# The minimum direct gap of crystals that contain indium: locating a target value

Calculations with PBEsol+D3(BJ) in VASP are used to search 9 crystals that contain indium for one with a minimum direct gap of 0.317 eV, within 0.020 eV. Only one candidate is calculated at a time. Before the values were computed, the structures were relaxed with PBE+D3(BJ).

The following table gives the known mean atomic mass of every candidate.

| candidate | structure | mean atomic mass (u) |
|---|---|---|
| Ga3InSe2S2 | P3m1 | 68.26 |
| AlInS3 | Cm | 47.60 |
| InBiSe3 | R3m | 112.14 |
| In4Se3S | Cm | 91.03 |
| AlGaIn2N4 | Pmm2 | 47.80 |
| GaInSe2 | R3m | 85.62 |
| Ga7InSe8 | P3m1 | 77.17 |
| In2SeS | P-3m1 | 85.17 |
| InSe | R3m | 96.90 |

Earlier results for crystals that contain indium show that those with a higher mean atomic mass mostly have a smaller minimum direct gap. This is used to guide the choice of the next candidate.

The search is begun with InSe, for which 0.221 eV is obtained. A value below the target calls for a crystal with a lower mean atomic mass. The choice falls on In4Se3S (91.03 u), which yields 0.308 eV. This crystal meets the target within the tolerance, and no further candidates are examined after two runs.